Finding the share of W replaced by Ta that gives HfWN2 (P-6) its wanted lattice parameter a

Which share of W replaced by Ta gives HfWN2 (P-6) a lattice parameter a of 5.2690 Å, within 0.0080 Å, is the question here, and calculations with SevenNet-0 in SevenNet 0.13.0 settle it. Runs are available at 0, 33.3, 66.7 and 100 % and at no other settings.

Starting at 0 %, we find 5.1675 Å. The initial run, at the extreme setting, undershoots. Since nothing lies further out, the search continues inward with 33.3 %, which returns 5.1892 Å. The last step helps but does not reach the target. Moving on to 66.7 % yields 5.2699 Å. This meets the target of 5.2690 Å within the tolerance, so no further runs are needed.